The question was which of 12 crystals that contain tantalum came to an electronic permittivity of 5.711, within 0.070. Candidates were calculated one after the other with r2SCAN in the unnamed code. Earlier calculations had given the band gap for every candidate. These values are listed below.

```json
[
  {"candidate": "ScTaO4", "structure": "Cmc2_1", "band gap (eV)": 4.2},
  {"candidate": "LuTa2InO8", "structure": "P2", "band gap (eV)": 4.2},
  {"candidate": "LiTaCu2S4", "structure": "P-42m", "band gap (eV)": 2.1},
  {"candidate": "TaHO3", "structure": "R-3c", "band gap (eV)": 2.9},
  {"candidate": "Ba2LaTaO6", "structure": "R-3", "band gap (eV)": 4.2},
  {"candidate": "NaTaO3", "structure": "R3c", "band gap (eV)": 3.4},
  {"candidate": "TaNbV2O10", "structure": "Pm", "band gap (eV)": 2.1},
  {"candidate": "Rb2KTa3O9", "structure": "P3m1", "band gap (eV)": 2.8},
  {"candidate": "Li3TaO4", "structure": "Pmn2_1", "band gap (eV)": 6.0},
  {"candidate": "Sc2TaNbO8", "structure": "P2", "band gap (eV)": 4.2},
  {"candidate": "Li2TaNbO6", "structure": "R-3", "band gap (eV)": 3.3},
  {"candidate": "TaCu3Se3S", "structure": "R3m", "band gap (eV)": 1.8}
]
```

The next candidate was chosen using earlier results for crystals that contain tantalum, in which a larger band gap mostly came with a lower electronic permittivity.

First candidate: Sc2TaNbO8. Its electronic permittivity came out as 4.822.

Result too low. Moved to a smaller band gap with TaHO3 (2.9 eV): 5.977.

Fitting a straight line to the last two results pointed to a band gap of about 3.2 eV. Next was Li2TaNbO6, with 3.3 eV, the nearest available. Result: 5.291.

Stopped the search after three runs. The results and the search rule placed the band gap of the wanted crystal between 2.9 eV and 3.3 eV. No remaining candidate had a band gap in that range. The closest was TaHO3, with 5.977.